To find which of 12 crystals that contain cadmium has an effective electron mass of 0.084 mₑ within 0.009 mₑ, candidates are calculated one at a time with r2SCAN in the unnamed plane-wave code.

Earlier calculations give the minimum direct gap of each candidate, as listed below.

| candidate | structure | minimum direct gap (eV) |
|---|---|---|
| Cd2Ge2AsP3 | C2 | 0.9 |
| CdSnO3 | R32 | 1.3 |
| Zn5CdSe2S4 | P3m1 | 1.9 |
| MgZn2CdS4 | P3m1 | 2.2 |
| Cd4PbS5 | C2/m | 2.0 |
| Y2CdS4 | spinel | 1.6 |
| Li2CdSiTe4 | I-4 | 2.1 |
| Zn4Cd2Te3S3 | Cm | 1.0 |
| Cs2Cd2Br3Cl3 | Pmm2 | 1.7 |
| CdSe | zinc blende | 1.0 |
| Zn3CdSeS3 | P3m1 | 1.9 |
| Cd2BrCl3 | P-6m2 | 1.6 |

Among crystals that contain cadmium, a larger minimum direct gap has mostly gone with a larger effective electron mass in earlier results, and the search uses this as a guide. Starting with MgZn2CdS4, the effective electron mass comes out at 0.207 mₑ. To bring the value down, a crystal with a smaller minimum direct gap is chosen: Zn5CdSe2S4, at 1.9 eV. It gives 0.167 mₑ. On a straight line through the two latest results, the target corresponds to a minimum direct gap near 1.3 eV. Next is CdSnO3, the closest of those left at 1.3 eV. It gives 0.192 mₑ. Contrary to the rule of thumb, CdSnO3 took the value further from the target. The minimum direct gap is evidently not the only factor, and the search goes on. To bring the value down, a crystal with a smaller minimum direct gap is chosen: Zn4Cd2Te3S3, at 1.0 eV. It gives 0.142 mₑ. The result is above the target. The next candidate, Cd2Ge2AsP3, has a smaller minimum direct gap of 0.9 eV and gives 0.079 mₑ. With this result the target is met, and the search among the crystals is complete.